### Finding the strain along [1-100] under uniaxial stress that gives SiC (R3m) a chosen transverse strain

Calculations with MEAM, run in LAMMPS, can tell us at which strain along [1-100] under uniaxial stress the transverse strain of SiC (R3m) comes to 0.8 %, within a tolerance of 0.1 %. Only the following settings can be computed: -3, -1.5, +1.5 and +3 %.

We begin at −1.5 %, which gives 0.4 %. The value so far is too low. Since a crystal that is stretched in one direction usually shrinks across it, the next setting to try is −3 %, on the side this points to. It gives 0.7 %. That result lies within the tolerance, and the search ends here, after two runs.